Finding a suitable Young's modulus among elemental crystals

The question was which of 12 elemental crystals would reach a Young's modulus of 181.96 GPa, to within 5.00 GPa. To answer it, the Young's modulus was calculated for one candidate after another with SevenNet-0, using SevenNet 0.13.0. Before the search, the mean nearest-neighbour distance of each candidate was collected from earlier calculations:

```json
[
  {"candidate": "Co", "structure": "hcp", "mean nearest-neighbour distance (Å)": 2.469},
  {"candidate": "Fe", "structure": "hcp", "mean nearest-neighbour distance (Å)": 2.411},
  {"candidate": "Mn", "structure": "fcc", "mean nearest-neighbour distance (Å)": 2.481},
  {"candidate": "Bi", "structure": "Pm-3m", "mean nearest-neighbour distance (Å)": 3.279},
  {"candidate": "Ta", "structure": "bcc", "mean nearest-neighbour distance (Å)": 2.876},
  {"candidate": "Pt", "structure": "hcp", "mean nearest-neighbour distance (Å)": 2.807},
  {"candidate": "As", "structure": "Pm-3m", "mean nearest-neighbour distance (Å)": 2.729},
  {"candidate": "Co", "structure": "fcc", "mean nearest-neighbour distance (Å)": 2.491},
  {"candidate": "Ti", "structure": "hcp", "mean nearest-neighbour distance (Å)": 2.893},
  {"candidate": "Ge", "structure": "diamond", "mean nearest-neighbour distance (Å)": 2.490},
  {"candidate": "Pd", "structure": "hcp", "mean nearest-neighbour distance (Å)": 2.796},
  {"candidate": "Ru", "structure": "fcc", "mean nearest-neighbour distance (Å)": 2.702}
]
```

The choice was guided by earlier results for elemental crystals, in which a larger mean nearest-neighbour distance was mostly found together with a lower Young's modulus. First, Bi was calculated, giving a Young's modulus of 53.05 GPa. To bring the value up, a candidate with a smaller mean nearest-neighbour distance was needed. The choice was Ru, at 2.702 Å, and its result was 39.08 GPa. For Ru, the result went the wrong way, against the rule of thumb. The mean nearest-neighbour distance was therefore not the whole story, and the search continued. Because the result was too low, the search turned to a smaller mean nearest-neighbour distance. Fe, with a mean nearest-neighbour distance of 2.411 Å, gave 183.94 GPa. The result was within the tolerance, so this crystal was the one looked for.